The task is to find, among 10 crystals that contain mercury, one whose longitudinal speed of sound equals 3.16 km/s to within 0.05 km/s. Candidates are calculated one after another with r2SCAN, using the unnamed plane-wave code.

Previous calculations have established the volume per atom of all the candidates, which are summarised in the table below.

| candidate | volume per atom (Å³) |
|---|---|
| Li2HgSiTe4 (I-42m) | 30.6 |
| Cd5HgSeS5 (P31m) | 26.0 |
| CdHg3SeS3 (Amm2) | 26.7 |
| HgReO3 (cubic perovskite) | 12.0 |
| ZnCdHgO3 (C2/m) | 13.2 |
| MgHg4S5 (I-4m2) | 25.3 |
| ZnHg2TeS2 (Imm2) | 26.6 |
| CdHgTeS (P-4m2) | 30.3 |
| Mg2ZnHg3O6 (C2/m) | 13.4 |
| CdHgTeSe (P3m1) | 32.2 |

In crystals that contain mercury, as earlier calculations show, a larger volume per atom mostly coincides with a lower longitudinal speed of sound. The search takes this tendency as its guide.

The first candidate is Mg2ZnHg3O6, whose longitudinal speed of sound comes out as 4.17 km/s. The result exceeds the target, and the search turns to a larger volume per atom. The choice is MgHg4S5, at 25.3 Å³, which yields 3.51 km/s. A linear estimate from the last two results gives a volume per atom of about 31.6 Å³. CdHgTeSe is nearest among those left. Its volume per atom is 32.2 Å³, and it gives 3.02 km/s. Linear estimation gives a volume per atom of about 30.2 Å³ for the target. Among the candidates left, CdHgTeS lies nearest at 30.3 Å³, and its result is 3.15 km/s. CdHgTeS meets the target with 3.15 km/s, after four runs.